We search 14 crystals that contain germanium for a crystal with a minimum direct gap of 0.548 eV, accepting deviations up to 0.070 eV. Each candidate is calculated separately with PBE in GPAW 26.7.0.

The following table lists the formation energy of each candidate, as known from earlier calculations.

```
candidate       structure  formation energy (eV/atom)
HfGeSn2O8            P2/m                      -2.049
Si5Ge                P31m                       0.024
HfSi2GeO8              Cm                      -2.377
Ge3PbTe2SeS            Pm                      -0.221
ZrGeSn2O8             I-4                      -1.982
HfNiGe       half-Heusler                      -0.743
Ge2SnTe3           I4/mmm                      -0.125
Ge5Te3SeS              Cm                      -0.139
Si3Ge2C5               Cm                       0.013
SiGe4SnN8            C2/m                       0.019
GeTe4C                 C2                       0.506
ScTaPd2Ge2            R3m                      -0.571
ZrGeO4             Pmn2_1                      -2.448
GeSnSb4S8              P1                      -0.243
```

In earlier results for crystals that contain germanium, those with a higher formation energy have mostly shown a smaller minimum direct gap, and the selection of candidates relies on this.

The search starts with Ge5Te3SeS, whose minimum direct gap is calculated to be 0.645 eV.

The result is above the target, so we continue with Si3Ge2C5, a candidate with a higher formation energy (0.013 eV/atom), and obtain 2.137 eV.

For Si3Ge2C5 the result departs from the target instead of approaching it, so the formation energy cannot be all that matters. The search goes on from here. Because the last result is too high, we move to GeTe4C, whose formation energy of 0.506 eV/atom is higher. The calculation yields 0.553 eV.

The crystal therefore matches the target within the tolerance and is the one the search was looking for.